Calculations with PET-MAD-S 1.6+D3(BJ) in UPET are used to find which of 11 sheets that contain sulfur has an interlayer binding energy of 0.17 J/m². Candidates are taken one by one, and a deviation of up to 0.01 J/m² is accepted. For each candidate, the layer spacing is already known from previous calculations. The table lists these values.

```
candidate	form	layer spacing (Å)
MoS2	parallel, S over a hollow	6.161
GaS	turned 180°, S over a hollow	7.691
SnSeS	parallel, Se over Se	6.052
PtS2	turned 180°, S over a deeper S	5.248
GaInS2	parallel, S over Ga	7.946
HfSeS	parallel, S over Se	6.600
WS2	turned 180°, S over W	6.167
As2Te2S	parallel, Te over S	9.780
GaSbSe2S	parallel, Se over S	9.935
ZrS2	parallel, S over Zr	5.942
BiSbS3	turned 180°, S over S	10.101
```

The search relies on a trend seen in earlier results for sheets that contain sulfur. Those with a larger layer spacing mostly have a lower interlayer binding energy.

1. The search starts with SnSeS, which gives 0.28 J/m².
2. Since the value is too high, GaS is chosen next for its larger layer spacing, 7.691 Å. It gives 0.29 J/m².
3. The value for GaS moved the wrong way. The rule of thumb based on the layer spacing is only a guide, and the search continues. Since the value is too high, As2Te2S is chosen next for its larger layer spacing, 9.780 Å. It gives 0.35 J/m².
4. This is against the rule of thumb: As2Te2S lies further from the target. Other factors besides the layer spacing matter. The search continues. Since the value is too high, BiSbS3 is chosen next for its larger layer spacing, 10.101 Å. It gives 0.17 J/m².

That settles it: this is the crystal that was looked for.